This section locates the strain along [010] under uniaxial stress at which the calculated volume per atom of ZrTaGe2 (Pmm2) equals 17.563 Å³, within 0.004 Å³. All runs use PBEsol in GPAW. Runs can be carried out only at -2.4, -1.6, -0.8 and 0 %, with no intermediate settings.

The first run, at 0 %, gives 17.648 Å³. −0.8 % is chosen next because the value is too high and stretching a crystal usually gives it more volume. This run gives 17.614 Å³.

The step was too small, though correctly directed. The next run, at −2.4 %, gives 17.564 Å³. This lies within the tolerance, and the search ends after three runs.